## Screening crystals of space group P3m1 by minimum direct gap

The aim was to find, among 11 crystals of space group P3m1, one whose minimum direct gap is 3.94 eV to within 0.10 eV, calculating candidates one after another with HSE06@PBE in GPAW. The crystal structures had been relaxed beforehand with PBE.

Below, each candidate is shown with its known mean atomic mass.

<table>
<tr><th>candidate</th><th>mean atomic mass (u)</th></tr>
<tr><td>Zn2CdS3</td><td>56.56</td></tr>
<tr><td>CaZnO2</td><td>34.36</td></tr>
<tr><td>Zn5CdO6</td><td>44.61</td></tr>
<tr><td>Ge2SnTeSe2</td><td>91.59</td></tr>
<tr><td>Zn7HgS8</td><td>57.17</td></tr>
<tr><td>Al5GaN6</td><td>24.06</td></tr>
<tr><td>YAl7N8</td><td>24.36</td></tr>
<tr><td>AgAsSe2</td><td>85.18</td></tr>
<tr><td>GePb2SeS2</td><td>105.02</td></tr>
<tr><td>MgPbSeS</td><td>85.63</td></tr>
<tr><td>Na2Li2Se3O</td><td>39.10</td></tr>
</table>

For crystals of space group P3m1, earlier results show a smaller minimum direct gap mostly where the mean atomic mass is higher, so this trend guides the search.

For Ge2SnTeSe2, the first candidate, the minimum direct gap is 0.62 eV.

Too low, so a lower mean atomic mass was needed next. Al5GaN6, with a mean atomic mass of 24.06 u, yields 4.64 eV.

A straight line through the last two results puts the target at a mean atomic mass of about 35.82 u. Of the remaining candidates, CaZnO2 (34.36 u) comes nearest, and it gives 3.15 eV.

Joining the last two results by a straight line suggests a mean atomic mass of roughly 28.90 u. The closest remaining candidate is YAl7N8, at 24.36 u, which yields 3.93 eV.

That is close enough to the target, 3.94 eV, and the search ends with this crystal after four runs.